Calculations with PBEsol in GPAW were run to find the biaxial strain in the (0001) plane that brought the density of Si3Ge2C (P3m1) to 3.794 g/cm³ within 0.010 g/cm³. Only the settings 0, +1, +2 and +3 % were available for runs.

The starting point was +1 %. The result was 3.769 g/cm³. Because stretching a crystal usually lowers its density, and because the value so far was too low, the search continued with 0 %. This run gave 3.832 g/cm³. Although 3.794 g/cm³ fell between the results for 0 % and +1 %, neither was within the tolerance, and these two settings were adjacent. The closest run was +1 %, which gave 3.769 g/cm³. By linear interpolation, the target corresponded to about +0.6 %.